### Finding the biaxial strain in the (001) plane at which GeO2 (rutile) has the desired density

For GeO2 (rutile), the biaxial strain in the (001) plane is sought at which the density equals 6.243 g/cm³ to within 0.020 g/cm³. The calculations use rigid-ion Morse in LAMMPS 22 Jul 2025. Runs can be carried out at the following settings only: -2, -1, 0, +1 and +2 %.

The initial run at −2 % gives a value of 6.325 g/cm³. The value obtained is too high. Physically, stretching a crystal usually lowers its density. The search accordingly proceeds to 0 %, with a result of 6.159 g/cm³. Drawing a straight line through the last two results places the target at about −1.0 %. The run is made at −1 %, the nearest setting, and gives 6.242 g/cm³. The target is 6.243 g/cm³, and this result falls within the tolerance. The search ends after three runs.